Which of 14 crystals that contain potassium has a formation energy of -1.8863 eV/atom, to within 0.0500 eV/atom? Calculations with PBE in CP2K, one candidate at a time, answer this. Earlier calculations provide the volume per atom for every candidate, shown here.

| candidate | structure | volume per atom (Å³) |
|---|---|---|
| K2WBr3Cl3 | Fmm2 | 30.32 |
| KBiO2 | R-3m | 18.18 |
| KLiTaNbO6 | R3 | 12.77 |
| KAgPbN2 | P-4m2 | 23.34 |
| KYPt2As2 | Pmm2 | 22.52 |
| KSn2AsBr2 | P-6m2 | 32.50 |
| K3CrAgSeO8 | P3m1 | 17.19 |
| K2LaScTe4 | C2/m | 36.54 |
| K2Sn2O3 | R-3m | 22.99 |
| KNaLi2Se2 | P4mm | 22.87 |
| KLaRuO4 | I4mm | 13.92 |
| KTiSn2O6 | Amm2 | 20.34 |
| K2WBr6 | Fm-3m | 32.61 |
| K4SnO4 | P-1 | 21.07 |

Earlier results for crystals that contain potassium show that those with a larger volume per atom mostly have a higher formation energy, which guides the choice. The first candidate is K2Sn2O3, and its formation energy comes out as -1.3429 eV/atom. Too high, then, so we look for a smaller volume per atom and pick K3CrAgSeO8 (17.19 Å³). The result is -1.4207 eV/atom. The result is too high. Choosing a smaller volume per atom, we take KLiTaNbO6, whose volume per atom is 12.77 Å³, and get -2.5945 eV/atom. From a straight line through the last two results, the volume per atom we want is about 15.44 Å³. The nearest remaining candidate is KLaRuO4 (13.92 Å³), giving -1.8960 eV/atom. This crystal is the one sought, which ends the search after four runs.